Target electron affinity of InTeI (single layer) by varying the strain along a shortest lattice vector under uniaxial stress

Using VASP and PBE, we sought the strain along a shortest lattice vector under uniaxial stress at which the electron affinity of InTeI (single layer) comes to 4.288 eV, with a tolerance of 0.009 eV. Runs are available only at 0, +0.75, +1.5 and +3 %.

At 0 %, the starting value is 4.197 eV. Since the first run was already at an end of the range and came out too low, all remaining settings lie on one side. +1.5 % is next and gives 4.286 eV. That matches 4.288 eV within tolerance, so the search stops here, after two runs.